### Finding the biaxial strain in the (001) plane that gives TiRu (CsCl type) a chosen density

Using PBE in CP2K, we search for the biaxial strain in the (001) plane at which the density of TiRu (CsCl type) equals 8.61 g/cm³, give or take 0.01 g/cm³. Calculations are available only at -2.4, -1.6, -0.8 and 0 %, so the answer has to be one of these settings.

At 0 %, the starting point, the result is 8.42 g/cm³.

-0.8 % is the next choice: the value is too low, and stretching a crystal usually lowers its density. It yields 8.51 g/cm³.

Drawing a straight line through the last two results, we expect the target near -1.69 %. We therefore run at -1.6 %, the closest available setting, and obtain 8.61 g/cm³.

Since this is within the tolerance of the target value, the search is complete after three runs.